## Screening crystals that contain gallium by Young's modulus

This section looks for a Young's modulus of 80.1 GPa among 10 crystals that contain gallium, with a tolerance of 0.9 GPa. Calculations use GFN1-xTB in tblite and are done one by one.

The table below lists the mean nearest-neighbour distance of each candidate from earlier calculations.

| candidate | mean nearest-neighbour distance (Å) |
|---|---|
| AlGaInP3 (Cc) | 2.410 |
| Ga3AlAs4 (P-4m2) | 2.468 |
| Ga2InAs3 (Imm2) | 2.472 |
| Ga5BAs6 (P3m1) | 2.382 |
| Al4Ga3As3P4 (R3m) | 2.407 |
| AlGaInAs3 (Fdd2) | 2.439 |
| Al3Ga2InAs5P (Cm) | 2.421 |
| Al4Ga3InAs2P6 (Pm) | 2.416 |
| Al3Ga4As7 (R3m) | 2.446 |
| Al5GaAs3P3 (P31m) | 2.392 |

Among crystals that contain gallium, earlier results link a larger mean nearest-neighbour distance to a lower Young's modulus in most cases. We use this to choose.

We start with Al4Ga3InAs2P6, which gives 81.6 GPa. The value is above the target, so we pick a larger mean nearest-neighbour distance. AlGaInAs3 has 2.439 Å and gives 55.1 GPa. The linear estimate for the mean nearest-neighbour distance is about 2.417 Å. Al3Ga2InAs5P comes closest among the remaining candidates, at 2.421 Å. Result: 69.5 GPa. The search stopped after three runs. According to the results and the search rule, the wanted mean nearest-neighbour distance lies between 2.416 Å and 2.421 Å. No untried candidate has a mean nearest-neighbour distance in this range. The closest result was 81.6 GPa, for Al4Ga3InAs2P6.